Determination of the strain along [1-100] under uniaxial stress at which Sn4Se3S5 (R3m) attains a given minimum direct gap

The minimum direct gap of Sn4Se3S5 (R3m) is to be brought to 1.44 eV, with a tolerance of 0.01 eV, by varying the strain along [1-100] under uniaxial stress. All values are obtained from GLLB-SC calculations in GPAW 26.7.0. The calculations were performed on structures previously relaxed with r2SCAN. Calculations can be carried out at the following settings only: -2.25, -1.5, -0.75 and 0 %.

The search is begun at -2.25 %, where 1.27 eV is found.

At the first setting, which lies at one end of those available, the value is too low. It follows that the next candidate is -1.5 %. This run gives 1.36 eV.

From a linear estimate based on the last two results, the target should be reached near -0.83 %. The run is therefore made at -0.75 %, the closest setting available, and 1.44 eV is obtained.

The required value, 1.44 eV, is reproduced within the tolerance, and the search is concluded.